Using CP2K at the PBEsol level, we search for the biaxial strain in its plane that brings the minimum direct gap of HgSbSeS2 (single layer) to 1.00 eV within 0.01 eV. Within this study, simulations are restricted to 0, +0.8, +1.6 and +3.2 %.

A first calculation at +0.8 % returns 0.90 eV. Below target after one run, the search continues at +3.2 %, with a result of 1.01 eV. This lies within the tolerance of the target, so the search ends after two runs.